A screen of films with (11-20) faces that contain arsenic for a chosen ionisation energy

Using the unnamed code with r2SCAN, we calculate the ionisation energy of 13 films with (11-20) faces that contain arsenic one at a time, until one reaches 4.99 eV within 0.03 eV. The structures had been relaxed beforehand with PBE.

Earlier calculations give the band gap of each candidate, listed below.

```json
[
  {"candidate": "Ga2AsN(11-20)", "crystal structure": "R3m", "film": "5.4 Å", "band gap (eV)": 0.6},
  {"candidate": "AlGa2In2As5(11-20)", "crystal structure": "R3m", "film": "8.4 Å", "band gap (eV)": 1.4},
  {"candidate": "In2AsP(11-20)", "crystal structure": "R3m", "film": "10.7 Å", "band gap (eV)": 1.1},
  {"candidate": "Al2AsP(11-20)", "crystal structure": "R3m", "film": "4.0 Å", "band gap (eV)": 2.4},
  {"candidate": "Ga5AsP4(11-20)", "crystal structure": "R3m", "film": "5.9 Å", "band gap (eV)": 0.7},
  {"candidate": "GaInBAs3(11-20)", "crystal structure": "P3m1", "film": "5.9 Å", "band gap (eV)": 0.4},
  {"candidate": "Ga2InSbAs2(11-20)", "crystal structure": "P3m1", "film": "10.7 Å", "band gap (eV)": 1.0},
  {"candidate": "GaInAs2(11-20)", "crystal structure": "R3m", "film": "10.6 Å", "band gap (eV)": 1.0},
  {"candidate": "In4SbAs3(11-20)", "crystal structure": "P3m1", "film": "11.1 Å", "band gap (eV)": 0.9},
  {"candidate": "GaInAsN(11-20)", "crystal structure": "R3m", "film": "3.7 Å", "band gap (eV)": 1.5},
  {"candidate": "In5As4N(11-20)", "crystal structure": "R3m", "film": "4.2 Å", "band gap (eV)": 1.7},
  {"candidate": "Ga2SbAs(11-20)", "crystal structure": "R3m", "film": "10.6 Å", "band gap (eV)": 0.7},
  {"candidate": "AlBAs2(11-20)", "crystal structure": "R3m", "film": "16.7 Å", "band gap (eV)": 0.5}
]
```

For films with (11-20) faces that contain arsenic, earlier results mostly pair a larger band gap with a higher ionisation energy. Candidates are picked with this in mind.

We start with Ga5AsP4(11-20), which gives 5.56 eV.

With the result too high, we turn to GaInBAs3(11-20), which has a smaller band gap (0.4 eV). Result: 5.02 eV.

Here the search ends, since this is the crystal that was looked for.